The aim is to find the strain along [11-20] under uniaxial stress at which Cs6Cl4O (R-3c) attains a volume per atom of 37.05 Å³ (tolerance 0.03 Å³). Calculations with PBEsol in the unnamed code are used to answer this. Results can be obtained at -1.6, -0.8, 0, +0.8 and +1.6 %. Intermediate or additional settings are not available.

Starting at 0 %, the value obtained is 37.35 Å³. At this stage the result is too high. It is known that stretching a crystal usually gives it more volume. The search therefore moves to -0.8 %, where the value is 37.20 Å³. A straight line through the last two runs reaches the target at about -1.60 %. The nearest available setting, -1.6 %, gives 37.06 Å³. With this result inside the tolerance, the search stops.